Identifying a crystal with a specified volume per atom among crystals of 5 elements

Among 15 crystals of 5 elements, a crystal is sought whose volume per atom lies within 0.500 Å³ of 29.310 Å³. The volume per atom is obtained candidate by candidate from SevenNet-0+D3(BJ) calculations in SevenNet. The known values of mean atomic mass for the candidates are collected in the table below.

```
candidate       structure  mean atomic mass (u)
CdAgHCO3            P-6m2                  40.2
SrCaSnPbO6             Cm                  55.0
Na3LiTa2Nb2O12         Cm                  40.8
BaNa2MgP2O8         P-3m1                  28.4
ZrHfGeSnO8            I-4                  49.1
BaSrZrSnO6         P4/nmm                  53.1
Al3GaSbAs2P          Amm2                  56.7
YScAl2In2N6            Pm                  41.8
Ca12Bi2Sb3PO3        Fmm2                  64.0
HfSi2GeSn2N8           Cm                  46.9
NaLi3Ta2Nb2O12         Cm                  39.2
BaCaZrHfO6             Pm                  54.3
LaScAl4Bi2O12       P-42m                  45.1
Ba2Sr4SnPbO2        P-4m2                  98.3
ZnAlGaSiAs4           I-4                  61.2
```

The choice among the candidates draws on earlier results for crystals of 5 elements, in which those with a higher mean atomic mass mostly also have a larger volume per atom. The search started from HfSi2GeSn2N8, for which the calculated volume per atom is 11.051 Å³. Because the result is too low, a candidate with a higher mean atomic mass followed, namely Ba2Sr4SnPbO2 with 98.3 u. The calculated value is 29.183 Å³. The result matches the target of 29.310 Å³, so this is the crystal that was looked for.